The aim is to find the strain along [100] under uniaxial stress that brings the minimum direct gap of Ba2ZrHfO6 (P4/mmm) to 3.076 eV, within 0.010 eV. Each run is a PBEsol calculation in SIESTA. All geometries had been relaxed with PBE prior to the calculations reported here. For reference, the available settings are 0, +1.5, +3 and +4.5 %, and no others.

The search starts at 0 %, with a result of 3.225 eV. A value above the target at the outermost setting leaves settings on one side only. The next, +1.5 %, yields 3.156 eV.

From the last two runs, a linear estimate gives roughly +3.2 %. The next run is at +3 %, the nearest available setting, with a result of 3.077 eV. After three runs, the answer is +3 %, where the value is 3.077 eV, in agreement with the target of 3.076 eV.